# A target density among crystals of space group Pm-3m

The task is to find, among 12 crystals of space group Pm-3m, a crystal with a density of 1.63 g/cm³, to within 0.40 g/cm³. Each candidate is calculated separately with RPBE in VASP.

The following table gives the known mean atomic mass for each candidate.

| candidate | mean atomic mass (u) |
|---|---|
| In | 115 |
| Pb | 207 |
| Te | 128 |
| Bi | 209 |
| Mo | 96 |
| Pd3PbC | 108 |
| Pt | 195 |
| P | 31 |
| Ru | 101 |
| Ni | 59 |
| Rh | 103 |
| Na | 23 |

The search is guided by earlier results for crystals of space group Pm-3m: where the mean atomic mass is higher, the density is mostly higher too. For Rh, the first candidate, the calculation gives 10.24 g/cm³. We need a lower value and therefore a lower mean atomic mass. The next candidate, Na (23 u), yields 0.86 g/cm³. The last two results, joined by a straight line, point to a mean atomic mass near 30 u. Running P, whose mean atomic mass of 31 u is the nearest among those left, gives 3.49 g/cm³. This search ends after three runs with no match for the target of 1.63 g/cm³. By the search rule, the mean atomic mass of the wanted crystal should lie between 23 u and 31 u. No candidate left on the list has a mean atomic mass there. The best result so far was that of Na, at 0.86 g/cm³.